Take 11 crystals of space group P3m1 that contain selenium. We look for a formation energy of -0.62 eV/atom, with a tolerance of 0.01 eV/atom. We calculate one crystal after another with PBEsol+D3(BJ) in GPAW. We start from what earlier calculations give us. That is the mean nearest-neighbour distance of every candidate, listed below.

| candidate | mean nearest-neighbour distance (Å) |
|---|---|
| Ga4Te2SeS | 2.47 |
| Zn4TeSe2S | 2.39 |
| Ga4TeSe2S | 2.45 |
| Al4TeSe2S | 2.46 |
| Zn3BeSe4 | 2.34 |
| Cd3SnTeSe3 | 2.67 |
| BeCd3TeSe3 | 2.48 |
| MgCdSe2 | 2.56 |
| ZnCd3TeSe3 | 2.56 |
| Cd3HgTeSe3 | 2.63 |
| Ga8Te2Se3S3 | 2.44 |

Among crystals of space group P3m1 that contain selenium, earlier results link the two properties. A larger mean nearest-neighbour distance mostly comes with a higher formation energy. That guides the next choice.

1. Take Ga4Te2SeS first. It gives -0.40 eV/atom.
2. Above target. We go to Zn3BeSe4, with its smaller mean nearest-neighbour distance of 2.34 Å, and get -0.61 eV/atom.

This is close enough to -0.62 eV/atom. So this crystal is the one we wanted.